# A target mean nearest-neighbour distance among crystals of space group R3m

Among 12 crystals of space group R3m, we look for one with a mean nearest-neighbour distance of 2.362 Å, to within 0.020 Å. Calculations use r2SCAN in VASP, one candidate per run. Here are the candidates with their known mean atomic masses:

```
candidate    mean atomic mass (u)
Ti5Nb2C3N4                     37
Tl3Se3N                       123
Si5Ge6Sn3                      67
Al7As5P2                       45
BiP                           120
InAgSe2                        95
GaBN2                          27
Mg3Zn4HgS8                     49
ZnHg7Te5Se3                   147
GaIn2As2P5                     60
Al5B2As5P2                     42
Si4Pb                          64
```

The choice is guided by earlier results for crystals of space group R3m, where a higher mean atomic mass mostly went along with a larger mean nearest-neighbour distance. The calculation for Ti5Nb2C3N4, our first candidate, gives a mean nearest-neighbour distance of 2.151 Å. That's too low, so next is a crystal with a higher mean atomic mass: Si5Ge6Sn3, at 67 u. It gives 2.456 Å. A straight line through the last two results puts the target at a mean atomic mass of about 58 u. Of the remaining candidates, GaIn2As2P5 comes closest, with 60 u, and gives 2.412 Å. The last value is too high. A lower mean atomic mass points to Mg3Zn4HgS8, at 49 u, which gives 2.367 Å. The value is within the tolerance, so the search ends with this crystal after four runs.